Target: a density of 5.1 g/cm³ within 0.2 g/cm³, among 9 crystals of three elements. Each candidate is calculated in turn with PET-OMat-S in UPET. The candidates with their known mean atomic mass:

```
candidate,structure,mean atomic mass (u)
MgTa2O6,P4_2/mnm,53.58
TiCo8W3,P3m1,89.24
ZrSiC2,Cm,35.83
Al9CuAg2,P4/mmm,43.51
Ga4As3P,P3m1,66.83
B6PN5,R3,13.82
YTiO3,cubic perovskite,36.95
ScAuC2,P4/nmm,66.49
Sc3Al2N5,R-3m,25.89
```

The search is guided by earlier results for crystals of three elements: where the mean atomic mass is higher, the density is mostly higher as well.

1. MgTa2O6 first. Its density comes out as 7.6 g/cm³.
2. The result is too high, which points to a lower mean atomic mass. The next candidate is therefore ZrSiC2, with a mean atomic mass of 35.83 u, and it gives 4.8 g/cm³.
3. The last two results, joined linearly, point to a mean atomic mass of about 37.73 u. Of those left, YTiO3 is closest (36.95 u). Result 5.2 g/cm³.

Close enough to 5.1 g/cm³, so this is the crystal sought.